**Finding the share of Te replaced by S that gives ZnTe (zinc blende) a chosen bulk modulus**

Our task is to find the share of Te replaced by S at which ZnTe (zinc blende) has a bulk modulus of 51.4 GPa, within 1.0 GPa. Calculations with PBEsol, run in VASP, will answer it. We can carry out runs at 0, 25, 50, 75 and 100 % and at no other settings.

At 75 %, the starting point, the result is 69.4 GPa. We are above the target, and one run cannot show the way. A second run, at 100 %, gives 78.9 GPa. The last two points, joined by a straight line, reach the target at about 28 %. At 25 %, the nearest setting, the result is 56.1 GPa. By a straight-line estimate from the two latest runs, we need about 10 %. The closest setting is 0 %, which gives 51.0 GPa. The search is finished, since this value is close enough to 51.4 GPa. It took four runs.